### AlCu (C2/m): reaching a set shortest interatomic distance by adjusting biaxial strain in the plane normal to [001]

The question for AlCu (C2/m) is at which biaxial strain in the plane normal to [001] its shortest interatomic distance reaches 2.372 Å, within 0.001 Å. I am answering it with PBEsol calculations in the unnamed code. For this question I am limited to the settings -0.61, -0.28, 0 and +2.81 %, and I cannot place runs between them.

My first calculation was at 0 %. The result is 2.376 Å.

The value so far was too high. Since stretching a crystal usually moves its atoms apart, I moved to -0.61 %, on the side this points to, and obtained 2.371 Å. That is close enough to the target of 2.372 Å, and the search ends here.